Among 9 crystals that contain tungsten, one with a bulk modulus of 295.62 GPa to within 8.00 GPa is sought. Candidates are calculated one after another, using PET-MAD-S 1.6 in UPET 0.3.1. The volume per atom of each candidate is known from earlier calculations and is listed below.

```
candidate,volume per atom (Å³)
TiAl2W (P4/mmm),15.575
W2MoSi3Ge3 (I4mm),14.165
W2SO5 (P4mm),18.106
ZrWS4 (Pc),19.113
W2Ge3C5 (I-4m2),12.334
ZrWMo4N6 (P3m1),10.367
Nb2W2Mo (C2/m),16.691
WMo2N3 (C2/m),9.980
TaW2MoN4 (P3m1),10.235
```

Earlier results show that for crystals that contain tungsten the bulk modulus is mostly lower when the volume per atom is larger. The choice of candidates follows this trend. The first calculation, for W2MoSi3Ge3, gives 183.08 GPa. The result is too low. The next candidate therefore has a smaller volume per atom: WMo2N3, at 9.980 Å³, which gives 311.14 GPa. A linear estimate from the last two results puts the target near a volume per atom of 10.487 Å³. The nearest remaining candidate is ZrWMo4N6 (10.367 Å³), which yields 295.03 GPa. This lies within the tolerance, which identifies this crystal as the one sought.